The search covers 13 crystals of space group P1 for a formation energy of -1.09 eV/atom, within 0.08 eV/atom. Each candidate is run separately with PBEsol in VASP.

The mean nearest-neighbour distance of every candidate is known from earlier calculations and listed below.

| candidate | mean nearest-neighbour distance (Å) |
|---|---|
| CdAg2SnSe2S2 | 2.465 |
| InCuTeS | 2.405 |
| CrWMo2O12 | 1.742 |
| Sc2Al2GaInN6 | 2.080 |
| V2SbAsO8 | 1.790 |
| SiGeSnO6 | 1.706 |
| Zn2CdHg7Te10 | 2.745 |
| Si10Ge5Sn | 2.377 |
| Mg3ZnSi2Ge2O12 | 1.753 |
| Mg5ZnHg2Te4S4 | 2.527 |
| Si4Ge4Sn3Pb | 2.475 |
| Mg4ZrSi2SnN8 | 1.868 |
| Y2Al3GaN6 | 1.952 |

The choice is guided by earlier results for crystals of space group P1: a larger mean nearest-neighbour distance has mostly come with a higher formation energy.

First up is Zn2CdHg7Te10, at -0.21 eV/atom. To come down, the next choice is Si10Ge5Sn, whose mean nearest-neighbour distance of 2.377 Å is smaller. It gives 0.04 eV/atom. The result for Si10Ge5Sn moved away from the target, against the rule of thumb, so mean nearest-neighbour distance is not all that counts. The search goes on. To come down, the next choice is Mg4ZrSi2SnN8, whose mean nearest-neighbour distance of 1.868 Å is smaller. It gives -1.09 eV/atom. This crystal fits the target, so the search stops here.